Biaxial strain in the (0001) plane and the volume per atom of ReTeS (R3m)

We seek the biaxial strain in the (0001) plane at which ReTeS (R3m) has a volume per atom of 20.45 Å³, within 0.03 Å³. The answer comes from r2SCAN+D3(BJ) calculations in VASP 6.6.1. Only the settings -1, 0, +1 and +2 % are available for runs.

First, a run at 0 %. It gives 20.63 Å³. The value so far is too high. It is known that stretching a crystal usually gives it more volume. The next run therefore used -1 % and gave 20.44 Å³. This is close enough to the target of 20.45 Å³. The search stops here.